### A crystal with the wanted density of states near the Fermi level among crystals that contain vanadium

The target was a density of states near the Fermi level of 0.61 states/eV per atom, within 0.04 states/eV per atom. The candidates were 14 crystals that contain vanadium. I calculated one at a time, with PBEsol in GPAW 26.7.0.

These are the volumes per atom from earlier calculations, one per candidate.

```
candidate                 volume per atom (Å³)
TaV (Cmmm)                               15.57
V6GePb (P-6m2)                           14.47
CaVO3 (cubic perovskite)                 10.70
HfV2SiC4 (P3m1)                          11.84
Ta2VC3 (Immm)                            10.35
VSiC2 (P3m1)                             10.85
HfTaVC3 (Imm2)                           10.74
VGe2Sn (P-4m2)                           25.32
TiVO3 (cubic perovskite)                 10.96
NbV2WSi4 (Pmm2)                          14.04
TiTa2VC4 (C2/m)                          10.21
TaVMoP3 (P-6)                            14.24
VMnSi4 (C2/m)                            11.93
SrVNiAs2 (I-4m2)                         19.02
```

The choice follows a trend seen for crystals that contain vanadium: where the volume per atom is larger, the density of states near the Fermi level is mostly higher too.

1. First up was TiTa2VC4. The result was 0.41 states/eV per atom.
2. The result was below the target. So I went to a larger volume per atom and chose VMnSi4 (11.93 Å³). That gave 0.35 states/eV per atom.
3. With VMnSi4 the result moved the wrong way. So volume per atom isn't the only factor. I continued from there. For V6GePb, chosen for its larger volume per atom of 14.47 Å³ after a result that was too low, the calculation gives 1.27 states/eV per atom.
4. The result was above the target. So I went to a smaller volume per atom and chose NbV2WSi4 (14.04 Å³). That gave 0.58 states/eV per atom.

That matches 0.61 states/eV per atom within the tolerance. This is the one. It took four runs.